Search for a target density among crystals with the Heusler structure that contain gold

Calculations with PET-MAD-S 1.6 in UPET 0.3.1, made for one candidate at a time, are used to identify which of 9 crystals with the Heusler structure that contain gold has a density of 12.0 g/cm³, within 0.3 g/cm³. Known values of the mean atomic mass for all candidates appear in the table below.

| candidate | mean atomic mass (u) |
|---|---|
| Ag2AuSn | 132.9 |
| Sr2AuP | 100.8 |
| CuAuPt2 | 162.7 |
| ScAuHg2 | 160.8 |
| Mg2AgAu | 88.4 |
| ScZn2Au | 93.2 |
| ScInAu2 | 138.4 |
| Zn2AgAu | 108.9 |
| AuHgPd2 | 152.6 |

Guided by earlier results for crystals with the Heusler structure that contain gold, in which a higher mean atomic mass mostly came with a higher density, the search picks its candidates accordingly. Calculation begins with AuHgPd2, which gives 14.9 g/cm³. A lower mean atomic mass is needed after this high result, and Ag2AuSn, at 132.9 u, is calculated next, giving 11.5 g/cm³. From a straight line through the two latest points, a mean atomic mass of about 135.8 u is expected to meet the target. Next comes ScInAu2, whose mean atomic mass of 138.4 u is the closest available, with a result of 11.9 g/cm³. This crystal is therefore the one sought, and the search ends.